Among 12 crystals that contain gallium, we looked for a band gap of 1.767 eV, within 0.100 eV. The band gap was computed with LDA in CP2K for one candidate at a time. Structural relaxation had been done with PBEsol before these calculations. The table lists the mean atomic mass of each candidate, which was already known.

| candidate | mean atomic mass (u) |
|---|---|
| Ga2InN3 (Cmc2_1) | 49.4 |
| AlGa2InSb4 (P3m1) | 96.0 |
| ScAlGa2O6 (P1) | 30.7 |
| Ga5Sb3As2 (R3m) | 86.4 |
| Sc2Al2GaSb5 (Imm2) | 82.2 |
| AlGa3In2N6 (Cm) | 45.8 |
| YSc2Ga2N5 (I-4m2) | 38.8 |
| ScAl2GaN4 (P-42m) | 28.1 |
| GaIn3Cu4O8 (P2/m) | 49.8 |
| Al5GaP6 (Cm) | 32.5 |
| La2Ga11In (Cm) | 82.8 |
| Ti6Ga2B (P-62m) | 48.6 |

The choice of candidates followed a trend from earlier results for crystals that contain gallium. In these, the band gap mostly falls as the mean atomic mass rises.

1. We began with ScAl2GaN4, which gives 3.020 eV.
2. To lower the result, we chose GaIn3Cu4O8, whose mean atomic mass is higher (49.8 u). This gives 0.256 eV.
3. A straight line through the last two results puts the target at a mean atomic mass of about 37.9 u. Of the remaining candidates, YSc2Ga2N5 comes nearest (38.8 u). It gives 1.824 eV.

This crystal meets the target of 1.767 eV, and the search ends.